Which pressure gives CaOsSeO2 (P4/mmm) a density of 7.2 g/cm³, within 0.1 g/cm³, is the question here, and calculations with PBE in GPAW 26.7.0 settle it. Only the settings 0, 3, 6, 9 and 12 GPa enter the calculations, so the answer must come from among them.

We begin at 0 GPa and obtain 6.8 g/cm³.

The search now has a value that is too low. Because pressure raises the density, it turns to 3 GPa, and this run produces 7.0 g/cm³.

The two most recent runs define a straight line that meets the target at about 6.0 GPa. The run at 6 GPa, the nearest available setting, gives 7.2 g/cm³.

This meets the target of 7.2 g/cm³ within the tolerance, so no further runs are needed.

The table below lists every run described above, in the order in which it was made.

```
pressure (GPa)  density (g/cm³)
0                           6.8
3                           7.0
6                           7.2
```